### Finding the strain along [100] under uniaxial stress that gives TiSi (Pnma) a wanted volume per atom

At which strain along [100] under uniaxial stress does the volume per atom of TiSi (Pnma) reach 14.393 Å³, within 0.020 Å³? This is answered with PBEsol calculations in VASP. Only the following settings can be run: -1.5, 0, +1.5 and +3 %.

Starting at 0 %, the value comes out as 14.504 Å³. Current value: too high. Because stretching a crystal usually gives it more volume, the search moves toward −1.5 %. Result: 14.403 Å³. This is within the tolerance, so the search stops here.